## Identification of a crystal with a target mean nearest-neighbour distance among crystals of space group P6/mmm that contain boron

The question to be answered is which of 11 crystals of space group P6/mmm that contain boron has a mean nearest-neighbour distance of 2.34 Å, within 0.02 Å. The mean nearest-neighbour distance is calculated for one candidate at a time with CHGNet 0.3.0 in the chgnet package.

The mean atomic mass of each candidate is already known and is listed below.

| candidate | mean atomic mass (u) |
|---|---|
| ScB2 | 22.19 |
| ZrB2 | 37.61 |
| MgB2 | 15.31 |
| LuOs3B2 | 127.88 |
| AlB2 | 16.20 |
| LuRh3B2 | 84.22 |
| MnB2 | 25.52 |
| YB2 | 36.84 |
| LuCo3B2 | 62.23 |
| TaB2 | 67.52 |
| HfB2 | 66.70 |

Among crystals of space group P6/mmm that contain boron, a higher mean atomic mass has mostly been found to go with a larger mean nearest-neighbour distance. The choice of candidates is guided accordingly. For LuCo3B2, taken first, the mean nearest-neighbour distance comes out as 2.21 Å. As the result is too low, LuRh3B2 is taken next, its mean atomic mass of 84.22 u being higher. The calculation gives 2.35 Å. This result is within the tolerance of the target, so the search among the crystals is complete.